**The minimum optical phonon frequency of crystals of space group P3m1: a search for a target value**

Here we search among crystals. There are 8 crystals of space group P3m1 to choose from. We want a minimum optical phonon frequency of 48.3 cm⁻¹ (within 3.0 cm⁻¹). Each calculation uses UPET with PET-OMAD-S and covers one candidate.

We already know the bulk modulus of every candidate from earlier calculations. Here they are.

```
candidate   bulk modulus (GPa)
ScGaN2                     155
MgSnAs2                     45
GaInSbP3                    52
MgCdHgS3                    58
Ti2MoCN2                   269
ScGa2In3N6                 143
Ta2NbCN2                   296
Si2Ge                       80
```

For crystals of space group P3m1, past results show a trend. When the bulk modulus is higher, the minimum optical phonon frequency is mostly higher as well. We let this guide the search. We begin with Si2Ge. Its calculated minimum optical phonon frequency is 69.5 cm⁻¹. Too high, so the next pick has a lower bulk modulus. That is MgSnAs2, at 45 GPa, and it comes out at 46.3 cm⁻¹. That is our crystal. In total we made two runs.